At which pressure does the density of Ti2AlMoC2 (P6_3mc) come to 5.49 g/cm³, within 0.01 g/cm³? The question is addressed by calculations with r2SCAN, carried out in VASP 6.6.1. Because the runs were restricted to 0, 2.5, 5 and 7.5 GPa, intermediate settings are not considered here.

Starting at 5 GPa, the calculation returns 5.56 g/cm³.

As the result is too high and pressure raises the density, the search moves to 2.5 GPa. That run gives 5.49 g/cm³. Since the target of 5.49 g/cm³ is met within the tolerance, the search stops here.